Among 9 crystals of space group P4/mmm that contain nitrogen, the one with a formation energy of -0.7856 eV/atom, within 0.0300 eV/atom, is sought. The formation energy is calculated for one candidate at a time, with SevenNet-l3i5 in SevenNet. Earlier work provides mean nearest-neighbour distance for each candidate, as listed in the following table.

\begin{tabular}{lr}
\hline
candidate & mean nearest-neighbour distance (Å) \\
\hline
Mn2CrGaN & 2.0384 \\
Zr3HfN4 & 2.2618 \\
Cd3BN3 & 1.9173 \\
VMoN2 & 2.1109 \\
VCrN2 & 2.0416 \\
VWN2 & 2.1270 \\
ZrWN2 & 2.2386 \\
Fe7NiN2 & 2.0022 \\
TiMoCN & 2.1377 \\
\hline
\end{tabular}

For crystals of space group P4/mmm that contain nitrogen, earlier results indicate that a larger mean nearest-neighbour distance mostly goes with a lower formation energy. The candidates are chosen with this in mind. The search begins with VWN2. It gives -0.4499 eV/atom. This is too high. So a crystal with a larger mean nearest-neighbour distance is taken next: ZrWN2, with 2.2386 Å. It gives -0.7996 eV/atom. The crystal sought has therefore been found.